Calculations with PBEsol in VASP 6.6.1 are used to determine the biaxial strain in the (0001) plane at which the density of states near the Fermi level of Mg6BiAs3 (R-3m) comes to 0.218 states/eV per atom, within a tolerance of 0.007 states/eV per atom. A run is possible at each of -1.5, -0.75, 0, +0.75 and +1.5 %, and these are the only settings we can use.

At +0.75 %, the initial run gives a value of 0.174 states/eV per atom.

The value so far lies below the target. Since one run cannot show the direction to go, we try 0 % next and obtain 0.134 states/eV per atom.

The linear estimate based on the two most recent runs is about +1.58 %. Since +1.5 % is the nearest setting available, we calculate there and find 0.218 states/eV per atom.

This lies within the tolerance of the target, so the search ends here.

The following table brings together all of these runs and keeps them in the order in which they were made.

| strain (%) | DOS within 0.2 eV of the Fermi level (states/eV per atom) |
|---|---|
| 0.75 | 0.174 |
| 0 | 0.134 |
| 1.5 | 0.218 |